## Which biaxial strain in the (010) plane gives Mg6SiGeSn (Imm2) the right volume per atom

Here we're looking for the biaxial strain in the (010) plane that gives Mg6SiGeSn (Imm2) a volume per atom of 23.993 Å³, within 0.040 Å³. The calculations are done with PBE in VASP. The runs are limited to 0, +0.8, +1.6 and +2.4 %, with nothing in between.

First try: 0 %, which gives 23.190 Å³. The value so far is too low, and we know that stretching a crystal usually gives it more volume. That points us to +0.8 %, which gives 23.471 Å³. A linear estimate based on the last two runs says about +2.29 %. The nearest setting we have is +2.4 %, giving 24.017 Å³. This is close enough to 23.993 Å³, within the tolerance, so the search is done after three runs.

The table below lists every run described so far, in the order it was made.

<table>
<tr><th>strain (%)</th><th>volume per atom (Å³)</th></tr>
<tr><td>0</td><td>23.190</td></tr>
<tr><td>0.8</td><td>23.471</td></tr>
<tr><td>2.4</td><td>24.017</td></tr>
</table>